# Finding the biaxial strain in the (001) plane that gives TaNbP2 (Imm2) a chosen strain normal to the plane

Using PBE in GPAW, we look for the biaxial strain in the (001) plane that brings the strain normal to the plane of TaNbP2 (Imm2) to 1.01 %, within 0.20 %. Calculations are available at -2, -1, +1 and +2 % and at no other settings.

A first calculation at −2 % yields 2.04 %. To correct a value that is too high, we use the fact that a crystal that is stretched in a plane usually gets thinner across it. This leads to −1 %, and the run gives 0.98 %. That is close enough to 1.01 %, and no further runs are needed.